This work finds, by rigid-ion Morse calculations with LAMMPS, the pressure for which the volume per atom of SiGeO4 (Cmmm) equals 8.785 Å³ to within 0.009 Å³. The accessible settings are limited to 0, 1.5, 3 and 6 GPa.

We start at 0 GPa and obtain 8.868 Å³. At this stage the result is too high. It is known that pressure lowers the volume per atom. The search therefore moves to 3 GPa, which yields 8.779 Å³. This lies within the tolerance of the target, so the search ends after two runs.